At which biaxial strain in its plane does the mean nearest-neighbour distance of HfSeS (single layer) reach 2.576 Å, within 0.001 Å? This section answers the question with r2SCAN calculations in GPAW 26.7.0. Calculations are available at -1, 0, +1 and +2 % and at no other settings.

As a starting point, we take 0 %. The result is 2.584 Å. At this point the value is too high. It is known that stretching a crystal usually moves its atoms apart, so the search moves to −1 %. The result there is 2.577 Å. That is close enough to 2.576 Å, and no further runs are needed.